## Finding the pressure that gives CdNiO4 (Amm2) a chosen density

The aim is to set the pressure so that CdNiO4 (Amm2) reaches a density of 6.45 g/cm³, to within 0.03 g/cm³. Calculations with PBE+D3(BJ) in VASP are used for this. Bear in mind that the runs are limited to 0, 5, 10 and 15 GPa.

We start at 0 GPa. The result is 6.03 g/cm³. So far the value is too low. Since pressure raises the density, the search moves to 10 GPa. The result is 6.43 g/cm³. The target is met, so the search finishes.